The target is an effective hole mass of 2.683 mₑ for Ga4Br7 (R-3m), within 0.020 mₑ. We calculate with r2SCAN in VASP to locate the biaxial strain in the (0001) plane that gives it. Runs are available at -0.75, 0, +0.75 and +1.5 % and at no other setting.

We start at 0 % and obtain 2.478 mₑ. The value lies below the target. With only one run, the direction is unclear, so a second run at +1.5 % follows and gives 2.811 mₑ. The last two runs define a straight line that hits the target at about +0.92 %. We calculate at the nearest available setting, +0.75 %, which gives 2.687 mₑ. The value is close enough to the target, so the search concludes after three runs.